## InAs (zinc blende): solving for the biaxial strain in the (001) plane that yields a given mean nearest-neighbour distance

This search looks for the biaxial strain in the (001) plane that brings the mean nearest-neighbour distance of InAs (zinc blende) to 2.6292 Å within 0.0008 Å, using tblite with GFN1-xTB. You can choose from -2.4, -1.6, -0.8 and 0 %. Other settings cannot be run.

Our first setting is 0 %, which gives 2.6346 Å. The current result is too high. It is known that stretching a crystal usually moves its atoms apart, so the search continues with −0.8 %. This gives 2.6308 Å. The last step went the right way but not far enough, so we go further, to −1.6 %. It gives 2.6268 Å. This search finishes without a setting inside the tolerance. The target of 2.6292 Å sits between the results of the neighbouring settings −1.6 % and −0.8 %. The better of the two is −0.8 %, giving 2.6308 Å, and a straight line between them meets the target at roughly −1.12 %.